### Crystals of three elements: identification of a crystal with a specified Debye temperature

Target: Debye temperature of 740.8 K, within 20.0 K, among 14 crystals of three elements. Method PBE, program VASP, one candidate per run.

The volume per atom of each candidate, taken from earlier calculations, is listed below.

```
candidate         structure  volume per atom (Å³)
TiSiO4                  I-4                 20.94
LuYO3                  P3m1                 13.22
MgCuP                  Pnma                 14.98
Mg3ZnO4                Cmmm                  9.74
BaNbO3     cubic perovskite                 14.08
HfZnP2                  R3m                 23.00
NaAgCl2              P4/mmm                 22.40
TaNb3N4                Pmm2                 10.73
HfPtSi         half-Heusler                 18.88
LaGaO3                 R-3c                 12.19
Al4Co3Rh              Im-3m                 12.15
Pt3IrSi4                 Pm                 15.09
Sc2AlN3                C2/m                 10.60
GaAlAs2                P3m1                 23.64
```

Among crystals of three elements, earlier results indicate that a larger volume per atom mostly goes with a lower Debye temperature. The choice of candidates was guided by this. Starting with HfZnP2, a Debye temperature of 197.4 K is obtained. This is too low, so a crystal with a smaller volume per atom is taken next: Mg3ZnO4, with 9.74 Å³. It gives 739.7 K. This result meets the target of 740.8 K, so the crystal sought has been found, after two runs.